Among 10 crystals of space group Imm2, one with a band gap of 1.520 eV (tolerance 0.060 eV) is sought. Each candidate is calculated in turn at the SCAN level in VASP 6.6.1. All calculations used geometries relaxed beforehand with PBEsol.

The mean atomic mass of each candidate is already known and is listed below.

```json
[
  {"candidate": "Nb4SiGe2Sn3", "mean atomic mass (u)": 90.1},
  {"candidate": "SiGe", "mean atomic mass (u)": 50.4},
  {"candidate": "Si3GeSn2", "mean atomic mass (u)": 65.7},
  {"candidate": "CdSn2TeSe2", "mean atomic mass (u)": 105.9},
  {"candidate": "Si2Ge3Sn", "mean atomic mass (u)": 65.5},
  {"candidate": "Hf3Sn3N8", "mean atomic mass (u)": 71.7},
  {"candidate": "Al3In2P5", "mean atomic mass (u)": 46.5},
  {"candidate": "Zn3Hg2SeS4", "mean atomic mass (u)": 80.5},
  {"candidate": "In3As2P", "mean atomic mass (u)": 87.5},
  {"candidate": "Ta2CN", "mean atomic mass (u)": 97.0}
]
```

Among crystals of space group Imm2, a higher mean atomic mass has mostly been found together with a smaller band gap in earlier results. This trend is used to select candidates. For Zn3Hg2SeS4, the first candidate, the calculated band gap is 0.839 eV. Too low. Moving to a lower mean atomic mass, the next run is Si2Ge3Sn (mean atomic mass 65.5 u), with a result of 0.443 eV. The result for Si2Ge3Sn moved away from the target, contrary to the rule of thumb, so the mean atomic mass is not the only factor. The search continues. Since the value is below the target, Al3In2P5 is chosen next for its lower mean atomic mass of 46.5 u. It yields 1.558 eV. With this result the target of 1.520 eV is met. This is the crystal sought.